Dependence of the minimum direct gap of TlBiS2 (R-3m) on pressure, with a search for a set value

At which pressure the minimum direct gap of TlBiS2 (R-3m) reaches 0.346 eV, within 0.020 eV, is determined below by a series of r2SCAN calculations in GPAW. The available runs are restricted to the settings 0, 1, 2 and 4 GPa.

A first calculation at 0 GPa gives 0.656 eV. Because the initial run was made at the extreme setting and its value was too high, the search could continue in one direction only. At 2 GPa the value is 0.493 eV. A straight line through the last two runs reaches the target at about 3.8 GPa. The nearest available setting is 4 GPa, which gives 0.341 eV. This lies within the tolerance, and the search is complete after three runs.